The search covers 13 crystals of three elements and looks for a density of 4.787 g/cm³ within 0.300 g/cm³. Each candidate is calculated in turn with PBEsol in VASP. The following table gives the mean atomic mass of every candidate, known in advance.

```
candidate  structure  mean atomic mass (u)
GeSnO4         I-4m2                 42.56
Al3B2P5          R3m                 25.74
Cs4ICl3        Im-3m                 95.61
CuAuAs        P4/nmm                111.81
TiVN2         P4/mmm                 31.71
ZnB12C2         R-3m                 14.61
B3As2N          P3m1                 32.71
Al3Cu2Rh        Fmm2                 51.82
CsBaBr3         Pnma                101.99
ScInO3          C2/m                 41.55
Pt6Si2Sn       P-62m                149.48
Mn2Ni5Pt        Pmmm                 74.80
Nb4VN5        I4/mmm                 49.26
```

For crystals of three elements, the density is mostly higher where the mean atomic mass is higher, according to earlier results. The next candidate is chosen on this basis. First, Nb4VN5 is calculated. Its density is 8.050 g/cm³. To lower the result, ZnB12C2 is tried, with a lower mean atomic mass of 14.61 u. It gives 3.156 g/cm³. From a straight line through the last two runs, the target lies near a mean atomic mass of 26.16 u. Al3B2P5 (25.74 u) is nearest among the rest and gives 2.544 g/cm³. For Al3B2P5, the result moved the wrong way despite its mean atomic mass, so the rule of thumb is not exact. The search goes on. Next, with a higher mean atomic mass: GeSnO4 (42.56 u), giving 5.805 g/cm³. The last two results give a linear estimate of about 37.31 u for the mean atomic mass, so ScInO3, at 41.55 u, is next. It gives 5.477 g/cm³. This is too high, so the next candidate has a lower mean atomic mass: B3As2N, with 32.71 u. It gives 4.886 g/cm³. This is the crystal being looked for. The search ends after six runs.